At which biaxial strain in the (0001) plane does the mean nearest-neighbour distance of ScGaIn2O6 (R3) reach 2.033 Å, within 0.003 Å? This is answered with MACE-MPA-0 calculations in MACE. Calculations can be carried out only at the following settings: -3, -1.5, 0, +1.5 and +3 %.

A first run at -3 % yields 2.017 Å. Physically, stretching a crystal usually moves its atoms apart. The value so far being too low, the next run uses -1.5 % and produces 2.032 Å. This is within the tolerance of the target, and the search ends.